**A screen of crystals that contain zinc for a chosen minimum direct gap**

Using FLEUR MaX-R8.1 with PBE, we go through 11 crystals that contain zinc, one at a time, to find a minimum direct gap of 2.099 eV within 0.100 eV. Before these calculations, all structures had been relaxed with PBEsol. We already have the mean atomic mass for all candidates, as listed below.

| candidate | mean atomic mass (u) |
|---|---|
| Mg2ZnO3 (I4/mmm) | 27 |
| ZnCo2S4 (spinel) | 44 |
| ZnHF (half-Heusler) | 28 |
| ZnSiO3 (Cm) | 28 |
| Mg2ZnCdSe4 (P3m1) | 68 |
| La2ZnSiO6 (P4/mmm) | 47 |
| ZnCdH2F2 (Cmmm) | 36 |
| Zn2HgTe3 (P6_3mc) | 119 |
| RbZnF3 (cubic perovskite) | 42 |
| MgZnCd2O4 (P3m1) | 47 |
| Li2ZnO2 (P-3m1) | 22 |

In earlier results for crystals that contain zinc, mean atomic mass and minimum direct gap mostly move in opposite directions: a higher mean atomic mass tends to mean a smaller minimum direct gap. We start with ZnCo2S4, whose minimum direct gap comes out as 0.743 eV. Too low. We move to Mg2ZnO3, whose mean atomic mass is lower at 27 u, and get 3.417 eV. A straight line through the last two results puts the target at a mean atomic mass of about 35 u. Of the crystals left, ZnCdH2F2 comes nearest, at 36 u, and gives 1.361 eV. Since the result is below the target, we pick a crystal with a lower mean atomic mass, namely ZnHF (28 u). It gives 2.122 eV. This crystal is the one we were looking for, and the search stops here.